Which of 14 crystals that contain vanadium has a density of 8.78 g/cm³, within 0.20 g/cm³? The density is calculated for one candidate at a time. The calculations use PBEsol in the unnamed plane-wave code. The table lists the mean atomic mass of each candidate. These values are already known.

```
candidate           mean atomic mass (u)
NbVC (I-4m2)                        52.0
TiVO4 (P2_12_12_1)                  27.1
NbV5CoRh (Pmm2)                     63.7
Ti4V2CN (P-3m1)                     39.9
VWO5 (I4mm)                         45.0
Nb2V2CN3 (P3m1)                     42.7
Nb3V3As2 (R32)                      72.7
Nb2VC (P6_3/mmc)                    62.2
V2Al (I4/mmm)                       43.0
VMoN (I4_1md)                       53.6
TiV3O6 (R3)                         29.7
CaV2O6 (C2/m)                       26.4
V2Ga (I4/mmm)                       57.2
ZrVMo2 (P2/m)                       83.5
```

For crystals that contain vanadium, earlier results link two properties. When the mean atomic mass is higher, the density is mostly higher. The search follows this trend.

The first calculation is for Nb2V2CN3. It gives a density of 7.32 g/cm³.

Too low. The next candidate needs a higher mean atomic mass. That is V2Ga, at 57.2 u. Its result is 7.06 g/cm³.

The result for V2Ga moved away from the target. This goes against the rule of thumb. So the mean atomic mass is not all that counts. The search goes on. To bring the result up, a candidate with a higher mean atomic mass is needed. The next calculation is for Nb3V3As2, with a mean atomic mass of 72.7 u, and gives 8.23 g/cm³.

A linear estimate points to a mean atomic mass of roughly 80.0 u. Of the remaining crystals, ZrVMo2 is closest, with 83.5 u. The calculation gives 8.69 g/cm³.

This is the crystal we were looking for.